Finding the biaxial strain in the (001) plane at which WMoO6 (Amm2) reaches a target volume per atom

The question here is at which biaxial strain in the (001) plane the volume per atom of WMoO6 (Amm2) reaches 12.370 Å³, within 0.030 Å³. Calculations with vdW-DF-C09 in SIESTA are used to answer it. Within this work, runs are possible at -1.5, 0, +1.5 and +3 % and at no other settings.

At 0 %, the first run yields 12.120 Å³.

It is known that stretching a crystal usually gives it more volume. With the present value too low, the next run therefore uses +1.5 %, which yields 12.292 Å³.

Still short of the target after a step in the right direction, the search goes on to +3 %. The result is 12.460 Å³.

Neither of the adjacent settings +1.5 % and +3 % meets the tolerance, although the target of 12.370 Å³ lies between their results. The closest result belongs to +1.5 %, with 12.292 Å³. A linear estimate between the two puts the crossing at roughly +2.2 %.